**Which biaxial strain in the (001) plane gives AlP (zinc blende) the wanted birefringence**

Question: which biaxial strain in the (001) plane brings the birefringence of AlP (zinc blende) to -0.0265, within 0.0030? Method: PBEsol in ABINIT 10.8.3. Runs are available only at -2, -1, 0, +1 and +2 %.

First run: 0.0000 at 0 %.

The result is too high. With only one point, the direction is unknown. A second run at -2 % gives 0.0381.

By a straight line through the last two results, the target lies at about +1.4 %. +1 % is the nearest setting that can be used. It gives -0.0191.

Still short of the target, though the last step helped. The search goes on to +2 %. There the value is -0.0364.

+1 % and +2 % are neighbouring settings. The target of -0.0265 lies between their results. Neither result is within the tolerance. The closer one is +1 %, with -0.0191. A straight line between the two results reaches -0.0265 at about +1.4 %.